I looked for a maximum atomic spin moment of 3.5 μB, within 0.1 μB, among 9 crystals of space group Fm-3m that contain fluorine. Each candidate was calculated in turn, using r2SCAN in VASP. These are the volumes per atom from earlier calculations, one per candidate.

| candidate | volume per atom (Å³) |
|---|---|
| TiCoF6 | 14.451 |
| Cs2CrF6 | 19.714 |
| ZrVF6 | 16.897 |
| Na2CoF6 | 12.270 |
| Cs2MnF6 | 19.696 |
| HfTiF6 | 17.012 |
| HfVF6 | 16.630 |
| Rb2NaCoF6 | 14.697 |
| ZrCoF6 | 16.277 |

Earlier results for crystals of space group Fm-3m that contain fluorine show that those with a larger volume per atom mostly have a smaller maximum atomic spin moment. I used that to pick the next candidate.

The first candidate was TiCoF6. Its maximum atomic spin moment came out at 2.8 μB. The result was below the target. So I went to a smaller volume per atom and chose Na2CoF6 (12.270 Å³). That gave 3.5 μB. That matches 3.5 μB within the tolerance. This is the one. It took two runs.